Dependence of the mean nearest-neighbour distance of Nb6Co7 (R-3m) on biaxial strain in the (0001) plane

We sought the biaxial strain in the (0001) plane at which the mean nearest-neighbour distance of Nb6Co7 (R-3m) reaches 2.4960 Å within 0.0007 Å, using PBEsol calculations in VASP. Calculations are available only at the following settings: 0, +1, +2 and +3 %.

The first run, at +2 %, gives 2.4916 Å. The result is too low. Because one run does not reveal the trend, a further calculation at +1 % was carried out, giving 2.4962 Å. This agrees with the target of 2.4960 Å within the tolerance, and the search ends after two runs. By interpolation, the setting that would give exactly 2.4960 Å is estimated at about +1.04 %.